Task: find the pressure at which La2MgBiO6 (R-3) has a lattice parameter a of 5.7908 Å (tolerance 0.0070 Å). Method: PBEsol, in VASP. Restriction: the setting is limited to 0, 4, 8 and 12 GPa.

At 8 GPa, the first run gives 5.8086 Å.
Result so far: too high. Known relation: pressure usually shortens the lattice parameters. Next setting accordingly: 12 GPa. Value: 5.7720 Å.
Search ended without a match. Adjacent settings 8 GPa and 12 GPa bracket 5.7908 Å, yet neither is within the tolerance. The nearer result is that of 8 GPa, 5.8086 Å. By linear interpolation, the target would be reached at about 9.9 GPa.